Goal: a bulk modulus of 150 GPa ± 4 GPa among 11 crystals that contain nickel. Candidates are calculated one by one (MACE-MPA-0, MACE 0.3.16).

Volume per atom for each candidate, from earlier calculations:

```
candidate,structure,volume per atom (Å³)
NiPd2PtSi4,P-1,14.23
AlNiCuRu,P4mm,12.41
CsLaNi4As4,C2/m,19.76
Ni3Pd2PtSi3,Pm,13.11
In2NiAg,P2/m,20.42
Al8CoNi7,Pmmm,11.96
MnFeNi3Pd3,Amm2,13.28
AlNi3,Cu3Au type,11.29
NiPd2MoGe2,P-4m2,15.04
TiNi2PdGe4,Pm,15.31
Al7GaNi4,R3m,15.22
```

The choice is guided by earlier results for crystals that contain nickel: a larger volume per atom mostly means a lower bulk modulus.

First: CsLaNi4As4, giving 66 GPa. Too low, hence MnFeNi3Pd3, with volume per atom 13.28 Å³, which is smaller. It gives 166 GPa. A linear estimate places the target near a volume per atom of 14.32 Å³. Of the remaining candidates, NiPd2PtSi4 (14.23 Å³) is closest and yields 159 GPa. The last two results, joined by a straight line, point to a volume per atom near 15.45 Å³. TiNi2PdGe4, at 15.31 Å³, comes nearest and gives 113 GPa. A straight line through the last two results puts the target at a volume per atom of about 14.44 Å³. Nearest among those left is NiPd2MoGe2 (15.04 Å³), which gives 147 GPa. The result meets 150 GPa within the tolerance, and this crystal is the one looked for.